A search among crystals that contain silver for a chosen bulk modulus

This search aimed to find, among 11 crystals that contain silver, one whose bulk modulus came within 2 GPa of 84 GPa. Each candidate was calculated in turn with PET-OMat-S using UPET 0.3.1.

The formation energy of each candidate was already known from earlier calculations and is listed below.

| candidate | structure | formation energy (eV/atom) |
|---|---|---|
| Li2ZnAg4Pb | R-3m | −0.168 |
| MnCuAgSnSe4 | I-4 | −0.319 |
| In6NiCu2Ag3Au3 | R3 | −0.062 |
| AlCuAg2 | Cm | −0.063 |
| In3Ni6Cu2Ag | P-6m2 | 0.091 |
| SrAg2As2 | P4/nmm | −0.443 |
| Na2In3AgS6 | C2/m | −0.706 |
| In3Ni2Ag | Cmmm | −0.103 |
| InAg6Sn | Fm-3m | −0.023 |
| Al2Cu3Ag3 | R-3m | −0.057 |
| NiAg2Pd | Pmmm | 0.122 |

The choice was guided by earlier results for crystals that contain silver, in which a higher formation energy mostly went with a higher bulk modulus.

The search began with Li2ZnAg4Pb, which gave 58 GPa.

The value fell short of the target, and In3Ni6Cu2Ag, whose formation energy of 0.091 eV/atom was higher, was calculated next. It gave 112 GPa.

A straight line through the last two results placed the target at a formation energy of about −0.043 eV/atom. Of the remaining candidates, Al2Cu3Ag3 came nearest, with −0.057 eV/atom, and gave 110 GPa.

The value exceeded the target, and In3Ni2Ag, whose formation energy of −0.103 eV/atom was lower, was calculated next. It gave 85 GPa.

This crystal therefore matched the target of 84 GPa, and the search was complete after four runs.